# Finding the biaxial strain in the (001) plane that gives SrHg2Si2 (Imm2) a chosen strain normal to the plane

Our goal is a strain normal to the plane of 0.68 % for SrHg2Si2 (Imm2), within 0.20 %, and the setting we can change is the biaxial strain in the (001) plane. We find it by running PBE calculations in VASP. To answer this, we work with a short list of settings: -2.4, -1.2, +1.2 and +2.4 %. No other settings can be used for the runs.

To start, we run the calculation at +2.4 %. It gives -1.51 %.

The value so far is too low. We know that a crystal that is stretched in a plane usually gets thinner across it, so the next setting should lie on the side this points to. We try -1.2 %, which gives 0.76 %.

We have reached 0.68 % within the tolerance, and the search ends here.

To hit 0.68 % exactly, we would need a setting of about -1.07 %, as an interpolation between the runs shows.